Our question is at what pressure the elastic constant C11 of TiNi2Sn (Heusler) reaches 235.35 GPa, allowing a tolerance of 2.00 GPa. To answer it, we run calculations with PBEsol in VASP. Only 0, 2, 4, 6 and 8 GPa are available as settings for the runs, and any answer must be chosen from among them.

A first run at 0 GPa gives us 194.67 GPa. Since the first run sat at the edge of the available settings and its value was too low, all remaining candidates lie on one side. Of these, 2 GPa comes next, and it gives 205.74 GPa. The last two runs define a straight line that crosses the target at around 7.3 GPa. At 8 GPa, the closest setting to that, the result is 235.22 GPa. That result is close enough to the target, 235.35 GPa, and the search ends after three runs.